## Finding the strain along [010] under uniaxial stress that gives Ta2NbV2C5 (Immm) the wanted density

Here the target is a density of 9.78 g/cm³ for Ta2NbV2C5 (Immm), within 0.01 g/cm³, and the quantity we vary is the strain along [010] under uniaxial stress. Calculations are done with MACE-MPA-0 in MACE 0.3.16. Keep in mind that calculations are available only at -1.2, 0, +1.2 and +2.4 %, so the answer has to be one of these settings.

The calculation at +2.4 % comes out at 9.64 g/cm³. So far the result is too low. Recall that stretching a crystal usually lowers its density. Following that, we try +1.2 % next and obtain 9.71 g/cm³. From the last two runs, a linear estimate gives roughly 0.0 %. The closest available choice is 0 %, where we find 9.79 g/cm³. This is within the tolerance, so the search stops here.